Among 10 crystals that contain silicon, I searched for one with a volume per atom of 13.6 Å³, to within 0.2 Å³, calculating candidates one by one with PBE in CP2K 2026.2.

Each candidate is listed with its mean atomic mass, known beforehand.

\begin{tabular}{lrr}
\hline
candidate & structure & mean atomic mass (u) \\
\hline
ZrSiGe2O8 & Pmmm & 32.7 \\
Zr2Ta2SiC3 & R3m & 76.1 \\
Ti2TaVSi4 & Pmmm & 55.0 \\
VMoSi3Ge & Amm2 & 50.6 \\
Zr4Ti3TaSi8 & Pm & 57.1 \\
Zr2HfTiSi4 & Pm & 65.1 \\
TiNbSiGe & Pmmm & 60.4 \\
SiGe3Sn4 & Cm & 90.1 \\
TiNiSi2 & P4/mmm & 40.7 \\
Co2PdRuSi8 & R3m & 45.8 \\
\hline
\end{tabular}

Among crystals that contain silicon, a higher mean atomic mass has mostly gone with a larger volume per atom in earlier results, so I let that guide which candidate to try. Starting with Zr2HfTiSi4, I obtain a volume per atom of 17.0 Å³. To bring the value down I go to a lower mean atomic mass: Ti2TaVSi4 at 55.0 u gives 14.6 Å³. Going by a straight line through the last two results, the target lies near a mean atomic mass of 50.8 u. The closest remaining candidate is VMoSi3Ge, at 50.6 u, which gives 13.8 Å³. So this is the one, found after three runs.